To answer at which pressure the mean nearest-neighbour distance of Ga2AsP (P3m1) reaches 2.38 Å within 0.01 Å, runs with PBE in GPAW are carried out. Only the settings 0, 1.5, 3 and 4.5 GPa were available for the runs.

At 0 GPa, the first run yields 2.43 Å.

It is known that pressure usually brings the atoms closer together. With the present value too high, the next run therefore uses 3 GPa, which yields 2.40 Å.

From a straight line through the last two points, about 5.0 GPa should reach the target. Running at the nearest setting, 4.5 GPa, gives 2.38 Å.

With this value inside the tolerance, the search is complete after three runs.

The complete set of runs, arranged in the order in which they were made, is given in the table that follows.

| pressure (GPa) | mean nearest-neighbour distance (Å) |
|---|---|
| 0 | 2.43 |
| 3 | 2.40 |
| 4.5 | 2.38 |